Screening films that contain sulfur for a chosen electron affinity

I looked for a crystal among 10 films that contain sulfur whose electron affinity is 3.730 eV to within 0.100 eV, computing one at a time with PBEsol in VASP 6.6.1.

The band gap of every candidate is already known from previous calculations:

| candidate | crystal structure | film | band gap (eV) |
|---|---|---|---|
| Pb3Se2S(100) | Immm | 8.5 Å | 1.07 |
| MgS(001) | rock salt | 5.2 Å | 3.26 |
| SrS(110) | – | 8 Å, Sr at the surface | 2.27 |
| Cd5SeS4(100) | Imm2 | 8.3 Å | 1.60 |
| ScAgS2(11-20) | R3m | 5.5 Å | 1.50 |
| Li2S(110) | antifluorite | 16.1 Å | 3.38 |
| AgPS3(010) | C2/m | 6.7 Å | 1.83 |
| Zn2SeS(010) | Pmc2_1 | 20.2 Å | 1.65 |
| InAgS2(110) | I-42d | 8.2 Å | 1.23 |
| TiCu4S4(001) | I-42m | 10.5 Å | 0.86 |

The choice uses a trend from earlier results for films that contain sulfur: where the band gap is larger, the electron affinity is mostly smaller.

1. First candidate InAgS2(110), result 4.615 eV.
2. Since the value is too high, the next candidate is AgPS3(010), whose band gap is larger (1.83 eV). Result: 3.908 eV.
3. Joining the last two results by a straight line, the target falls at a band gap of about 1.98 eV. Next is SrS(110), at 2.27 eV: 1.940 eV.

The search stops here with no candidate found. Both the data so far and the guiding rule point to a band gap between 1.83 eV and 2.27 eV. No untried crystal has one in that range. The closest after three runs was the value for AgPS3(010), 3.908 eV.